## Which biaxial strain in the (010) plane gives Ga2BAs3 (Imm2) the right density

At which biaxial strain in the (010) plane does Ga2BAs3 (Imm2) reach a density of 5.369 g/cm³, within 0.010 g/cm³? We answer that by running PBE calculations in GPAW. We can only run it at -3, -2, -1 and 0 %, so those are the settings to pick from.

First try: 0 %, which gives 5.133 g/cm³.

The value so far is too low, and we know that stretching a crystal usually lowers its density. That points us to -1 %, which gives 5.212 g/cm³.

A linear estimate based on the last two runs says about -3.0 %. The nearest setting we have is -3 %, giving 5.369 g/cm³.

So we're within the tolerance, and that ends the search.